# Screening of crystals of space group Pm-3m for bulk modulus

This memo describes a search among 12 crystals of space group Pm-3m for one with a bulk modulus of 185.80 GPa, within 5.00 GPa. Candidates are calculated one by one with LDA in the unnamed code.

Values of the volume per atom from earlier calculations are available for all candidates and are tabulated below.

| candidate | volume per atom (Å³) |
|---|---|
| V4N3O | 8.3 |
| Co3RuSi8 | 12.8 |
| CoRu3Si8 | 14.0 |
| Hf3TiN4 | 10.7 |
| Sc3InN4 | 11.2 |
| YGa3N4 | 10.8 |
| Sc3TiN4 | 10.3 |
| Ti4Fe8Sn3C | 12.0 |
| HfTi3N4 | 9.7 |
| MnZn3S4 | 15.2 |
| YAl3N4 | 10.1 |
| YIn3N4 | 12.7 |

Earlier results for crystals of space group Pm-3m show that those with a larger volume per atom mostly have a lower bulk modulus. This guides the choice of the next candidate.

The first candidate is Sc3InN4, whose bulk modulus comes out as 218.33 GPa. The result lies above the target, so Ti4Fe8Sn3C is taken next because of its larger volume per atom of 12.0 Å³. It gives 232.86 GPa. The value for Ti4Fe8Sn3C departs from the target in the direction opposite to that expected. Factors other than the volume per atom are therefore involved. The search is continued. Since the result exceeds the target, the next candidate should have a larger volume per atom. This is Co3RuSi8 (12.8 Å³), which gives 200.98 GPa. To lower the result, the next crystal has a larger volume per atom: CoRu3Si8, at 14.0 Å³. Its calculation gives 190.61 GPa. This is the crystal in question, and no further candidates are examined.